# Which of the crystals that contain bismuth has the band gap I was after

The question is which of 12 crystals that contain bismuth has a band gap of 3.569 eV, within 0.100 eV. I calculated the band gap one candidate at a time with WC in GPAW. All geometries had been relaxed with PBEsol before I ran these calculations. The mean atomic mass is already known for every candidate, as listed below.

| candidate | structure | mean atomic mass (u) |
|---|---|---|
| InBi | Pmmn | 161.9 |
| Li3Bi | Fm-3m | 57.4 |
| GaInBiAs | Cm | 117.1 |
| NbVBi2O8 | I-4m2 | 57.5 |
| Tl2HgBiF6 | Fm-3m | 93.2 |
| BiPO4 | I4_1/a | 50.7 |
| Sr2NbBiO6 | Pmm2 | 57.3 |
| Ba2NbBiO6 | P4/mmm | 67.3 |
| GaBiO3 | R3c | 65.3 |
| BiAsO4 | I4_1/a | 58.0 |
| Bi2Se3 | Pnma | 131.0 |
| NbPb2BiO6 | P4/mmm | 81.2 |

Among crystals that contain bismuth, a higher mean atomic mass has mostly gone with a smaller band gap in earlier results. I relied on that when picking candidates.

1. For Ba2NbBiO6, my first candidate, the band gap is 0.000 eV.
2. To bring the value up, BiPO4 is chosen for its lower mean atomic mass (50.7 u). Result: 3.520 eV.

So this crystal is the answer, after two runs.